### The biaxial strain in the (110) plane at which WO3 (ReO3 type) reaches the wanted volume per atom

In this part we want to find the biaxial strain in the (110) plane at which the volume per atom of WO3 (ReO3 type) reaches 13.50 Å³, within 0.03 Å³. To answer this we ran calculations with PBEsol in SIESTA. The calculations could be done at -3, -2, -1 and 0 % only.

We started at 0 % and got 13.84 Å³. Our current value is too high. From physics we expect that stretching a crystal usually gives it more volume. Following that, we chose -2 %, and it gave 13.50 Å³. We stopped here, since this result is within the tolerance. In total the search took two runs.